Using PBE+D3(BJ) in SIESTA 5.4.2, we determined the biaxial strain in the (001) plane required for the minimum direct gap of Na2Sb2TeSe3 (Pm) to equal 0.989 eV within 0.010 eV. Runs are available at -3, -2, -1 and 0 % and at no other settings.

The first run was performed at −3 % and gave 1.196 eV. An extreme setting was used for the first run, and its value exceeded the target. The remaining candidates therefore all lay to one side of it. Moving to −2 % gave 1.127 eV. From a linear estimate through the last two runs, the target should be reached at roughly 0.0 %. At 0 %, the closest accessible setting, the value was 0.985 eV. The result is within the tolerance, and no further runs were needed. In total the search took three runs.